To find out which strain along [001] under uniaxial stress brought the mean nearest-neighbour distance of SrTiO3 (cubic perovskite) to 2.0977 Å (within 0.0006 Å), I did a series of calculations in VASP 6.6.1 with PBEsol. The calculations could only be run at -1.5, -1, -0.5 and 0 %.

My first run was at 0 %. It gave 2.1093 Å. With the result too high, I used the fact that stretching a crystal usually moves its atoms apart to pick the side of the next step. -1 % gave 2.1013 Å. A straight line through the last two runs reached the target at about -1.45 %. The nearest available setting was -1.5 %, which gave 2.0973 Å. With that run inside the tolerance, the search was complete after three runs.